## How I found the biaxial strain in its plane for a chosen film height in MgZnSn6O8 (single layer)

I wanted to find the biaxial strain in its plane at which MgZnSn6O8 (single layer) has a film height of 2.367 Å, give or take 0.007 Å, and used PBEsol in Quantum ESPRESSO to get there. Runs are only possible at 0, +1, +2 and +4 %, so I'll stick to those.

I started at 0 % and got 2.403 Å.

With the first run placed at one end of the range of settings and its result too high, all remaining candidates lie on a single side. Among them, +2 % comes next, and it gives 2.330 Å.

A straight line through the last two runs reaches the target at about +1.0 %. The nearest setting I can use is +1 %, which gives 2.366 Å.

That is within the tolerance, so I stopped there.